Among 10 films that contain germanium, one with an ionisation energy of 7.6 eV is sought. The tolerance is 0.1 eV. Candidates are calculated one after the other with PBEsol in GPAW. All structures had first been relaxed with PBE.

The band gap of every candidate is known from earlier calculations. It is listed below.

```
candidate        crystal structure                    film  band gap (eV)
GeSnTeSe(11-20)                R3m                   8.5 Å          0.725
GeSn2C(11-20)                  R3m                   6.0 Å          0.170
GeSn(11-20)                   R-3m         6.6 Å, H-capped          0.788
GeO2(001)                     Pbcn                   9.7 Å          2.167
Ge3SO5(001)                      –  11 Å, S at the surface          1.590
SiGeSn2(11-20)                 R3m         4.3 Å, H-capped          1.647
Ge2BiSbTe5(010)                 Cm                   6.2 Å          0.822
TiGeO4(010)                   Cmmm                  16.3 Å          0.884
Si3Ge(11-20)                  P3m1         7.8 Å, H-capped          1.733
MgGeO3(0001)                   R-3                  13.9 Å          3.614
```

Earlier results cover films that contain germanium. In them, a higher ionisation energy usually accompanies a larger band gap. That trend guides which candidate comes next.

1. The first candidate is GeSn(11-20). Its ionisation energy comes out at 4.6 eV.
2. The result is below the target. So a crystal with a larger band gap comes next: GeO2(001), at 2.167 eV. It yields 7.5 eV.

The match is found. The search ends here, after two runs.